Crystals of space group I4/mmm screened by mean nearest-neighbour distance

Among 14 crystals of space group I4/mmm, a crystal with a mean nearest-neighbour distance of 2.26 Å, within 0.03 Å, was sought. Candidates were calculated one after another with MACE-MPA-0+D3(BJ) in MACE.

For all candidates, the mean atomic mass had been known in advance:

| candidate | mean atomic mass (u) |
|---|---|
| LiAgO | 43.6 |
| Ba3Pb2O7 | 78.2 |
| LiAuO | 73.3 |
| SnBr4 | 87.7 |
| MgZn4O5 | 36.6 |
| KCuO | 39.5 |
| Sr3Zr2O7 | 46.4 |
| Ba4ZrTiSn2O12 | 55.9 |
| Nb2PbAs2O9 | 49.1 |
| Zr4As4C | 75.2 |
| LiCuO | 28.8 |
| Ba3Sn2O7 | 63.5 |
| Mg3Zn2Se5 | 59.9 |
| NbCrF6 | 32.4 |

Since earlier results for crystals of space group I4/mmm had mostly paired a higher mean atomic mass with a larger mean nearest-neighbour distance, this relation was used to pick the next candidate.

1. The first candidate, Nb2PbAs2O9, gave a mean nearest-neighbour distance of 2.02 Å.
2. A result that low called for a higher mean atomic mass. The next candidate, Ba3Sn2O7, with a mean atomic mass of 63.5 u, gave 2.25 Å.

This was the crystal that had been looked for, and the search ended.